Worked example: finding the pressure at which KCl (rock salt) reaches a chosen Grüneisen parameter

Here is a search problem. For KCl (rock salt), at which pressure does the Grüneisen parameter come to 1.06 within 0.03? The runs use PET-OMAD-S in UPET. For this exercise, a calculation can be done at 0, 2, 4 and 8 GPa, but not in between or beyond these values.

The first run, at 0 GPa, gives 1.63. We began at one end of the range and got a value above the target. The search can only continue in one direction now. Trying 2 GPa gives 1.53. Still short of the target after a step in the right direction. We try 8 GPa, further on, and get 1.04. This meets the target of 1.06 within the tolerance, which took three runs in all. For the record, interpolation between the runs puts exactly 1.06 at roughly 7.76 GPa.